**Target maximum zone-centre phonon frequency without LO shift: a search among crystals of three elements**

Goal: find among 16 crystals of three elements one with a maximum zone-centre phonon frequency without LO shift of 589.14 cm⁻¹ within 20.00 cm⁻¹. Candidates are calculated one after another using PBE in Quantum ESPRESSO 7.5.

Earlier calculations give the mean nearest-neighbour distance for every candidate. These values are listed here.

| candidate | structure | mean nearest-neighbour distance (Å) |
|---|---|---|
| Cu2PbO2 | I4_1/amd | 1.9804 |
| CaBi2O4 | Cmcm | 2.3649 |
| TiNiSi | half-Heusler | 2.4146 |
| ZrGeN2 | R-3m | 2.3001 |
| TaNbBi2 | Imm2 | 2.8851 |
| Al2RhIr | P4/mmm | 2.6013 |
| Ca2ZnN2 | I4/mmm | 2.0633 |
| LuBiO3 | P3m1 | 2.2875 |
| SiGe3O8 | P2 | 1.8413 |
| Si4SnC5 | I-4m2 | 1.9337 |
| MgZnO2 | P-4m2 | 1.9906 |
| GaBP2 | P3m1 | 2.0890 |
| LaAlO3 | R-3c | 2.0385 |
| AlInO3 | P6_3/mmc | 1.9577 |
| BaTiO3 | P4mm | 2.0897 |
| SiPb2O4 | I4/mmm | 2.0490 |

The search relies on earlier results for crystals of three elements. In these, the maximum zone-centre phonon frequency without LO shift is mostly lower where the mean nearest-neighbour distance is larger.

The search starts with LuBiO3, which gives 468.32 cm⁻¹.

The result is below the target. BaTiO3 has a smaller mean nearest-neighbour distance (2.0897 Å) and is tried next. It gives 574.14 cm⁻¹.

This is the crystal the search was for. The search ends.